We are looking among 11 crystals that contain selenium for one with a minimum direct gap of 0.61 eV, to within 0.05 eV. Each candidate is calculated separately with HSE03 in VASP. Keep in mind that the geometries were taken from a PBE+D3(BJ) relaxation done beforehand. The table below lists the mean atomic mass of each candidate, which is already known.

| candidate | mean atomic mass (u) |
|---|---|
| SbAsTeSe2 (R3m) | 96.44 |
| SiSeS (P3m1) | 46.37 |
| Bi2Sb2Se3S3 (R3m) | 99.46 |
| Sn2SeS3 (Pmc2_1) | 68.76 |
| ZnPbSe2 (R3m) | 107.63 |
| WMoSe2S2 (Cm) | 83.64 |
| WSe3 (P4/ncc) | 105.19 |
| GaIn3Te2Se2 (P3m1) | 103.42 |
| MoSeS (P-6m2) | 68.99 |
| TaVSe5 (Pm) | 89.54 |
| Hf3PtSe5S3 (P3m1) | 101.80 |

Earlier results tell us that for crystals that contain selenium, the minimum direct gap is mostly smaller when the mean atomic mass is higher. That guides the choice here.

1. We start with GaIn3Te2Se2, which gives 0.67 eV.
2. To bring the value down we choose a higher mean atomic mass: WSe3 has 105.19 u and gives 0.64 eV.

The result lies within the tolerance, so this crystal is the one we wanted.